For ZrHf3O8 (C2/m), the biaxial strain in the (001) plane giving a volume per atom of 12.387 Å³, to within 0.020 Å³, was sought through a series of calculations with PBE in CP2K. Calculations could be carried out only at -3, -2, -1 and 0 %.

A first calculation at -1 % yielded 12.503 Å³.

The value so far was too high. Since stretching a crystal usually gives it more volume, the next run used -2 %, which gave 12.401 Å³.

This lay within the tolerance, and no further settings were tried.